Task: among 15 crystals of space group R-3m, locate one whose transverse speed of sound lies within 0.1 km/s of 4.3 km/s. Each candidate gets its own PET-OMAD-S calculation in UPET 0.3.1. Below, the table gives each candidate with its mean nearest-neighbour distance from earlier calculations.

| candidate | mean nearest-neighbour distance (Å) |
|---|---|
| NaYS2 | 2.77 |
| K3Cu3P2 | 2.65 |
| K3Cu3Sb2 | 2.90 |
| LuZr2B6 | 2.06 |
| Ge2SeS3 | 2.44 |
| K3Cu3As2 | 2.74 |
| Zr2TaB6 | 2.02 |
| SiGe5N8 | 1.90 |
| TiNb2B6 | 1.97 |
| LiSbS2 | 2.69 |
| Y4Se3 | 2.82 |
| Ti2Ta2VC5 | 2.15 |
| Nb5CN4 | 2.18 |
| SrNiF6 | 1.89 |
| YScIn2N4 | 2.32 |

The choice follows a trend from earlier results: in crystals of space group R-3m, the mean nearest-neighbour distance and transverse speed of sound mostly move in opposite directions, so a larger mean nearest-neighbour distance points to a lower transverse speed of sound.

1. Starting candidate LiSbS2. Result: 2.4 km/s.
2. We need a higher value and turn to Nb5CN4, with a smaller mean nearest-neighbour distance of 2.18 Å. It returns 4.1 km/s.
3. Linear estimate: a mean nearest-neighbour distance of about 2.12 Å. Nearest remaining candidate: Ti2Ta2VC5 (2.15 Å). Result: 4.3 km/s.

That matches 4.3 km/s, and the search ends with this crystal after three runs.